## Selecting from crystals of space group P6_3mc by band gap

Among 16 crystals of space group P6_3mc, we look for one with a band gap of 4.62 eV, within 0.20 eV. The band gap is calculated with r2SCAN using VASP, for one candidate after another. We start from the mean atomic mass, which is known for all candidates. It is listed here:

```
candidate  mean atomic mass (u)
Ga2InAs3                  79.84
Ga2InSb3                 103.26
MgCd2S3                   57.55
CaAlPO                    28.51
TiSiO4                    23.32
Zn2Co3O8                  33.50
HgS                      116.33
NaTlO                     81.12
Ga2InP3                   57.86
NbSbC2                    59.67
SrGeO3                    41.65
SiGe3                     61.49
Ga2InN3                   49.38
SiGeO4                    27.45
NbInC2                    57.94
In4PN3                    66.53
```

The choice is guided by earlier results for crystals of space group P6_3mc. In these, a higher mean atomic mass mostly comes with a smaller band gap. The search starts with SiGe3, which gives 0.45 eV. As the value falls short of the target, a crystal with a lower mean atomic mass is chosen next. This is TiSiO4, at 23.32 u, and the result is 4.55 eV. That is close enough to 4.62 eV, and the search ends with this crystal.